The task was to find a crystal with a change in volume per atom of -2.0 %, within 0.2 %, among 13 magnesium-doped crystals that contain sulfur. Calculations used r2SCAN in VASP, one crystal after another. The distance to the site's neighbours of every candidate was already known from earlier calculations. Here they are.

```
candidate   crystal structure                      defect  mean distance to neighbours (Å)
Li3SbS3                   R-3  Mg-doped, cell of 28 atoms                           2.6510
ZnS                    P6_3mc  Mg-doped, cell of 36 atoms                           2.4166
LiTaS2               P6_3/mmc  Mg-doped, cell of 32 atoms                           2.5489
Zn2Cd4Se5S               P3m1  Mg-doped, cell of 36 atoms                           2.6007
Zn2Cd3HgS6                 Cm  Mg-doped, cell of 36 atoms                           2.4322
ZnCd3Se2S2               P3m1  Mg-doped, cell of 32 atoms                           2.5499
PbS                 rock salt  Mg-doped, cell of 32 atoms                           2.7657
NaNbS2               P6_3/mmc  Mg-doped, cell of 32 atoms                           2.7037
Ni3Pb2S2                 R-3m  Mg-doped, cell of 28 atoms                           2.3401
Al2Hg3S6                   R3  Mg-doped, cell of 33 atoms                           2.4713
Co3S4                   Fd-3m  Mg-doped, cell of 28 atoms                           2.4516
NaYS2                    R-3m  Mg-doped, cell of 28 atoms                           2.7322
InAgS2                  I-42d  Mg-doped, cell of 32 atoms                           2.4831
```

The choice followed earlier results for magnesium-doped crystals that contain sulfur. In these, the change in volume per atom was mostly smaller where the distance to the site's neighbours was larger.

A first calculation on Mg-doped LiTaS2 gave a change in volume per atom of 0.5 %. That was too high. So a crystal with a larger distance to the site's neighbours came next: Mg-doped NaNbS2, with 2.7037 Å. It gave -0.9 %. Above the target. A crystal with a larger distance to the site's neighbours was needed. We took Mg-doped PbS (2.7657 Å), which gave -2.0 %. This was the one. It met the target of -2.0 %, and the search ended after three runs.